The question addressed was which of 10 films with (100) faces would have a minimum direct gap of 1.7 eV with a tolerance of 0.1 eV. Calculations with PBEsol in Quantum ESPRESSO were performed on one candidate at a time. Previously calculated values of the mean nearest-neighbour distance for the candidates were as follows.

| candidate | crystal structure | film | mean nearest-neighbour distance (Å) |
|---|---|---|---|
| Ga2O3(100) | C2/m | 6.0 Å | 1.87 |
| PbO2(100) | Pbcn | 10.1 Å | 2.12 |
| Al2InSbAs2(100) | Imm2 | 8.4 Å | 2.51 |
| Pb4TeSe2S(100) | I4/mmm | 12.3 Å | 2.86 |
| LaGaO3(100) | Pnma | 5.5 Å | 2.00 |
| Zn5Te4Se(100) | I-4 | 14.2 Å | 2.51 |
| KLaTi2O6(100) | I-42m | 5.5 Å | 1.97 |
| ZnGeN2(100) | Pna2_1 | 5.5 Å | 1.80 |
| InAgSe2(100) | P4/nmm | 7.9 Å | 2.56 |
| BaZrS3(100) | Pnma | 3.5 Å | 2.56 |

The choice of candidates was guided by earlier results for films with (100) faces, in which the minimum direct gap was mostly smaller where the mean nearest-neighbour distance was larger.

1. The search began with Pb4TeSe2S(100), which gave a minimum direct gap of 0.6 eV.
2. The value lay below the target, so the search moved to a smaller mean nearest-neighbour distance. For Al2InSbAs2(100), with 2.51 Å, the calculation gave 1.1 eV.
3. A straight line through the last two results put the target at a mean nearest-neighbour distance of about 2.09 Å. Of the candidates left, PbO2(100) came nearest, at 2.12 Å, and it gave 0.3 eV.
4. The value for PbO2(100) departed from the target rather than approaching it, indicating that factors other than the mean nearest-neighbour distance were involved. Being too low, the result led to the choice of ZnGeN2(100), a crystal with a smaller mean nearest-neighbour distance of 1.80 Å, which yielded 1.7 eV.

The value agreed with the target of 1.7 eV, so this crystal was taken as the one sought.